### Which biaxial strain in the (0001) plane gives Hf3Ti2Ga3 (P6_3/mcm) the wanted density

At which biaxial strain in the (0001) plane does the density of Hf3Ti2Ga3 (P6_3/mcm) reach 9.776 g/cm³, within 0.020 g/cm³? We answer this with PBEsol calculations in the unnamed plane-wave code. Only the settings -1.6, -0.8, 0, +0.8 and +1.6 % can be computed, and the search is restricted to them.

A first run at 0 % yields 9.872 g/cm³. The current result is too high, and stretching a crystal usually lowers its density. The search accordingly continues with +1.6 % and obtains 9.682 g/cm³. The straight line through the last two results meets the target at roughly +0.81 %. Running at the nearest setting, +0.8 %, gives 9.764 g/cm³. The result is close enough to 9.776 g/cm³, and no further runs are needed.